Finding the pressure that gives WB (Cmcm) a target volume per atom

At what pressure does the volume per atom of WB (Cmcm) come to 10.15 Å³, within 0.03 Å³? To find out, we ran PET-MAD-S 1.6 calculations in UPET at several settings. Runs are only possible at the following settings: 0, 5, 10 and 20 GPa.

The first run, at 0 GPa, gives 10.35 Å³. Our current value is too high. Physics points the way here: pressure lowers the volume per atom. Following that, we moved to 5 GPa and obtained 10.17 Å³. The result is within the tolerance, which completes the search after two runs.